At which pressure does the volume per atom of Zr3MoN4 (Cmmm) come to 11.511 Å³, within 0.020 Å³? We settle this by calculations with MACE-MPA-0 in MACE 0.3.16. Calculations are available only at the following settings: 0, 3, 6 and 12 GPa.

A first calculation at 0 GPa yields 11.764 Å³. With the result too high, we can rely on a simple physical fact: pressure lowers the volume per atom. The setting that this suggests next is 6 GPa, and it gives 11.503 Å³. The result lies within the tolerance of the target value, so no further runs are needed. Interpolated between the runs, the setting for exactly 11.511 Å³ is about 5.82 GPa.